Question: at what share of S replaced by Te is the density of states near the Fermi level of TiSeS (single layer) equal to 0.31 states/eV per atom, within 0.01 states/eV per atom? Method: PBE calculations with VASP. All structures had first been relaxed with a separate method, LDA. The choice is limited to 0, 33.3, 66.7 and 100 %, the only settings at which runs can be made.

At 0 %, the first result is 0.26 states/eV per atom.

The first result, taken at an end of the range, was too low. That leaves settings on one side only, so we go on with 33.3 %, which yields 0.31 states/eV per atom.

The result is within the tolerance, so no more runs are needed. The search took two runs.